Using GLLB-SC in GPAW, we look for the shear strain between [100] and [010] at which Ge2SiN4 (Cc) has a minimum direct gap of 3.92 eV, give or take 0.01 eV. The crystal structures were relaxed beforehand with PBE, a different method from the one used for these values. The available settings are 0, +1.2, +2.4 and +3.6 %. Calculations at any other setting cannot be requested.

We start at 0 % and obtain 3.96 eV. The first run used the setting at one end of the available range, and its result was too high. That leaves only the settings on one side, so the workflow moves on to +2.4 %, which gives 3.84 eV. Fitting a straight line to the last two runs places the target at about +0.8 %. We take +1.2 %, the nearest available setting, which yields 3.92 eV. This meets the target within the tolerance, and the search is complete after three runs.